At which strain along [001] under uniaxial stress does the volume per atom of ZnGeP2 (I-42d) come to 20.57 Å³, to within 0.01 Å³? We answer this question with PET-OMat-S calculations in UPET. The admissible settings for a run are 0, +0.5, +1 and +1.5 %. No other values can be treated.

A first calculation at 0 % gives a value of 20.48 Å³. We know from physics that stretching a crystal usually gives it more volume. With the present value too low, the appropriate next setting is +0.5 %, and the calculation there gives 20.52 Å³.

A straight line through the last two runs reaches the target at about +1.13 %. The nearest available setting is +1 %, which gives 20.57 Å³. The result therefore meets the target within the tolerance. In total, three runs were needed.